Among 10 crystals that contain aluminium, one with a minimum direct gap of 0.947 eV (tolerance 0.100 eV) is sought. Candidates are calculated one by one using PW91 in Quantum ESPRESSO 7.5. The candidates and their mean nearest-neighbour distances, as obtained in earlier calculations, are listed here.

```
candidate    structure  mean nearest-neighbour distance (Å)
InAlN2            R-3m                               2.1575
YAlO3             R-3c                               1.9758
Al4GaP5          I-4m2                               2.3845
AlAs          wurtzite                               2.4778
AlN           wurtzite                               1.9028
Al2InAs2P        I-4m2                               2.4786
AlSb          wurtzite                               2.6889
ScAlN2            R-3m                               2.1269
Al3AsP2           P3m1                               2.3972
AlP        zinc blende                               2.3832
```

In earlier results for crystals that contain aluminium, mean nearest-neighbour distances and minimum direct gaps mostly moved in opposite directions: a larger mean nearest-neighbour distance, a smaller minimum direct gap. This trend guides the selection here.

1. YAlO3 is calculated first and gives 5.120 eV.
2. Above target. The next candidate, AlSb, has a larger mean nearest-neighbour distance of 2.6889 Å and returns 0.941 eV.

That matches the target of 0.947 eV, so this crystal is the one sought. The search is complete after two runs.